For TiC (rock salt), the biaxial strain in the (001) plane was varied to bring the volume per atom to 9.709 Å³, within 0.010 Å³. Each run was a GFN1-xTB calculation in tblite. Calculations could be done only for the settings -0.75, 0, +0.75 and +1.5 %, and no values between or beyond these were available.

I started at 0 %, which gave 9.798 Å³. At this point the value was too high. From physics, stretching a crystal usually gives it more volume. Following this, −0.75 % was run next and gave 9.709 Å³. This was within the tolerance of the target, so the search ended.